Among 12 crystals that contain nitrogen, we seek one whose density is 9.133 g/cm³ within 0.200 g/cm³, calculating candidates one by one with r2SCAN+D3(BJ)-ATM in the unnamed code. The mean atomic mass of each candidate is already known and listed below.

| candidate | mean atomic mass (u) |
|---|---|
| Al2GaIn2N5 (R3m) | 42.34 |
| AlCdNO (Pmc2_1) | 42.35 |
| BN (zinc blende) | 12.41 |
| HfTiCN (P3m1) | 63.09 |
| Zr2N2O (I4/mmm) | 45.29 |
| Si2GeN4 (Imma) | 26.40 |
| ZrHf3N4 (Cmmm) | 85.34 |
| YSc2N3 (Cmcm) | 36.81 |
| SeC2S2N2 (Pnma) | 27.88 |
| Sc2AlInN4 (Cm) | 35.97 |
| Hf3N4 (I-43d) | 84.50 |
| AlGa3P2N2 (P3m1) | 40.76 |

Earlier results show a trend among crystals that contain nitrogen: the mean atomic mass and the density mostly rise together, so a higher mean atomic mass points to a higher density. The candidates are chosen accordingly.

First, YSc2N3 is calculated, giving a density of 4.909 g/cm³.

With the result below the target, the search moves to a higher mean atomic mass and takes HfTiCN (63.09 u), which gives 9.272 g/cm³.

This crystal is the one sought, which ends the search after two runs.